# Matching a wanted formation energy across crystals of four elements

The task: find one of 10 crystals of four elements whose formation energy is -0.6220 eV/atom, within 0.1000 eV/atom. We calculate candidates one by one with PBEsol in SIESTA 5.4.2.

Here is the volume per atom of each candidate, as known from earlier calculations.

| candidate | structure | volume per atom (Å³) |
|---|---|---|
| Ti3TaSi3Ge | Pmm2 | 14.96 |
| KTiCuN2 | P-4m2 | 15.55 |
| HfTi3C2N2 | Pmmm | 10.30 |
| Ga2In2AsP3 | Pm | 23.83 |
| TaAu3Te2Se2 | Cmm2 | 28.78 |
| HfTi2WO8 | Cm | 12.75 |
| KLiNb2O6 | R3 | 12.35 |
| LaTi2BiO6 | R32 | 12.10 |
| Si3Ge2SnN8 | Pm | 12.01 |
| ZnIn4CdSe8 | C2 | 27.56 |

We draw on earlier results for crystals of four elements. In these, a larger volume per atom mostly means a higher formation energy. That steers the choice.

1. We start with HfTi2WO8. The result is -2.9466 eV/atom.
2. Too low. ZnIn4CdSe8 has a larger volume per atom, 27.56 Å³. Its result is -0.5625 eV/atom.

This crystal meets the target. No further calculation is needed.